This section describes a search among 12 crystals that contain palladium for one whose net spin moment per atom equals 1.23 μB, within 0.05 μB. Each candidate is calculated individually with LDA (VWN) in FLEUR MaX-R8.1. The crystal structures used in these calculations had previously been relaxed with PBEsol.

For all candidates, the density of states near the Fermi level has already been calculated. The values are collected below.

| candidate | structure | DOS within 0.2 eV of the Fermi level (states/eV per atom) |
|---|---|---|
| FePd3 | Cu3Au type | 1.03 |
| Fe3Pd2 | I4/mmm | 0.83 |
| NiPd | WC type | 1.95 |
| FePd | P4/mmm | 0.65 |
| FeNi2Pd | P4/mmm | 0.84 |
| MnFePdPt | Cmmm | 1.14 |
| NiPd | R-3m | 1.67 |
| FePdPt2 | P4/mmm | 1.25 |
| Co3Pd2 | C2/m | 0.97 |
| CeCdPd | P-62m | 2.76 |
| MnCoPdPt | P4mm | 1.03 |
| Co2Pd | CdI2 type | 0.87 |

Among crystals that contain palladium, a higher density of states near the Fermi level has mostly been found together with a smaller net spin moment per atom in earlier results, and the search is directed accordingly. The search begins with FePd3. Its net spin moment per atom is calculated to be 1.07 μB. Being below the target, this result points to a crystal with a lower density of states near the Fermi level. Fe3Pd2, whose density of states near the Fermi level is 0.83 states/eV per atom, gives 1.80 μB. On a linear estimate from the last two results, the target corresponds to a density of states near the Fermi level of about 0.99 states/eV per atom. The candidate nearest to this is Co3Pd2, at 0.97 states/eV per atom, and the calculation gives 1.18 μB. This crystal meets the criterion, and no further candidates need to be examined.